# Finding the biaxial strain in the (001) plane that gives SiC (zinc blende) the wanted maximum zone-centre phonon frequency without LO shift

We're searching for the biaxial strain in the (001) plane that gives SiC (zinc blende) a maximum zone-centre phonon frequency without LO shift of 753.86 cm⁻¹, plus or minus 2.00 cm⁻¹, by running PBE in GPAW at several settings. We can only run the calculation at a fixed set of settings, namely 0, +1, +2 and +3 %.

At 0 %, the first calculation comes out at 776.78 cm⁻¹.

So the opening run was at the edge of the range, and it gave too high a value. There is no room to go further out, which means every remaining candidate is on one side. We take +2 % next and get 754.49 cm⁻¹.

So the result falls within the tolerance, and the search is finished after two runs.